This section determines the strain along [010] under uniaxial stress at which the volume per atom of SiGe3Sn2 (Cm) reaches 26.329 Å³, within 0.005 Å³. The answer is obtained from GFN1-xTB calculations in tblite 0.8.0. The available runs are restricted to the settings 0, +0.5, +1 and +1.5 %.

At +1 %, the first run yields 26.365 Å³.

The last value was too high. Because stretching a crystal usually gives it more volume, the search continued at +0.5 %, where the value is 26.330 Å³. With this result the target of 26.329 Å³ is met within the tolerance, and the search ends.